Among 13 crystals that contain beryllium, the aim is a Debye temperature of 287 K (tolerance 7 K). Candidates are calculated one by one using MACE-MPA-0 in MACE. Previous calculations provide the following values of mean nearest-neighbour distance for the candidates:

```
candidate,mean nearest-neighbour distance (Å)
BeAg2SiO4 (Pc),1.8390
TaVBe2C2 (P-6m2),1.9528
BeHg2Te3 (P3m1),2.6652
Be2GeSnAs4 (I-4),2.3442
Mg2ZnBeTe4 (R3m),2.6426
Be3HgSeS3 (P3m1),2.1912
Be2GeSnSb4 (I-4),2.5381
BaBe2As2 (I4/mmm),2.5665
MgBe4Au3 (R3),2.4344
Be4TeS7 (F-43m),2.1300
BeCd4Se5 (I-4),2.4723
BaBe2P2 (I4/mmm),2.4752
Mg2BeSeS2 (P3m1),2.3270
```

Guided by earlier results for crystals that contain beryllium, in which the Debye temperature is mostly lower where the mean nearest-neighbour distance is larger, the search proceeds accordingly. The search begins with BeHg2Te3. Its calculated Debye temperature is 156 K. The value is too low. Next comes MgBe4Au3, with a smaller mean nearest-neighbour distance of 2.4344 Å, giving 234 K. The last two results, joined by a straight line, point to a mean nearest-neighbour distance of roughly 2.2776 Å. Mg2BeSeS2, with 2.3270 Å, is nearest among those left and returns 290 K. After three runs, this crystal is identified as the one sought.